## Which biaxial strain in the (0001) plane gives Ti2GeC (P6_3/mmc) the wanted density

To find the biaxial strain in the (0001) plane that gives Ti2GeC (P6_3/mmc) a density of 5.475 g/cm³ within 0.009 g/cm³, I ran MACE-MPA-0 calculations in MACE 0.3.16. The setup allows runs at 0, +1, +2 and +3 % and at no other settings.

The first setting is 0 %. The result is 5.599 g/cm³.
The value so far is too high. Since stretching a crystal usually lowers its density, the next run was +2 %, which gave 5.479 g/cm³.
The result is within the tolerance. The search is finished after two runs.